Runs with PBE in CP2K determine the biaxial strain in the (0001) plane at which Nb2C (CdI2 type) has an in-plane stress of 4.65 GPa, within 0.50 GPa. Runs are possible at -1, -0.5, +0.5 and +1 % only.

A first run at -0.5 % returns -2.39 GPa. The value so far is too low. Since more stretching needs more tensile stress, the search moves to +1 %, which gives 4.47 GPa. The value falls within the tolerance of the target, which ends the search.